## A search for a given mean nearest-neighbour distance among crystals that contain silver

In this exercise, the mean nearest-neighbour distance of 10 crystals that contain silver is calculated one at a time with PBEsol in the unnamed code until one comes within 0.0300 Å of 2.0124 Å. The following table gives the mean atomic mass, which is known in advance for all candidates:

```
candidate     structure  mean atomic mass (u)
InAgPdRe          F-43m                 128.8
Mg2InAgS4         I-42m                  49.9
AlCuAgIr           P3m1                  97.7
Y2ScCuAg2O6          C2                  49.8
Ag6WGeS8             Pm                  72.5
AgMo          CsCl type                 101.9
Al3Co2Ag         P4/mmm                  51.1
LuAgTe2          I4/mcm                 134.5
AgO            P4_2/mmc                  61.9
Ag3Pd        Cu3Au type                 107.5
```

Earlier results for crystals that contain silver show that those with a higher mean atomic mass mostly have a larger mean nearest-neighbour distance, and this guides the choice. First, LuAgTe2 is calculated, giving 3.1156 Å. Since the result is too high, we pick a crystal with a lower mean atomic mass, namely Y2ScCuAg2O6 (49.8 u), and get 2.0148 Å. The search among the candidates therefore ends with this crystal, whose result lies within the tolerance.